## Search over strain along [0001] under uniaxial stress for a target density of SiPbS3 (R3c)

This search looks for the strain along [0001] under uniaxial stress at which SiPbS3 (R3c) reaches a density of 4.107 g/cm³, within 0.005 g/cm³. I ran the calculations with PBEsol in Quantum ESPRESSO. I can only run calculations at the following settings: -2, -1, 0, +1 and +2 %.

At -2 %, the first result was 4.170 g/cm³. So far the result is too high. It is known that stretching a crystal usually lowers its density. On that basis I continued with -1 %, which gave 4.145 g/cm³. The direction was right, the step too small. At 0 % I obtained 4.121 g/cm³. The linear estimate from the two latest runs is +0.6 %. Taking the nearest setting, +1 %, I obtained 4.098 g/cm³. This search stops without a setting that meets the tolerance. The target of 4.107 g/cm³ falls between the results of the adjacent settings 0 % and +1 %, and neither is close enough. The best available is +1 %, which gave 4.098 g/cm³. A linear estimate between them places the target at about +0.6 %.